### Finding the pressure that gives Ca2ZrSnO6 (Fm-3m) the wanted change in volume per atom

The aim is to find the pressure at which Ca2ZrSnO6 (Fm-3m) reaches a change in volume per atom of -7.3 %, to within 0.3 %. We use PET-MAD-S 1.6+D3(BJ) calculations, run in UPET. We can only run the calculation at 5, 10, 15 and 20 GPa.

The starting point is 5 GPa, with a result of -2.8 %.

A first run at the outermost setting gave a value that was too high. The only way to go from there is toward the other end, so we tried 15 GPa next and got -7.2 %. That is inside the tolerance for a target of -7.3 %, so we stop after two runs.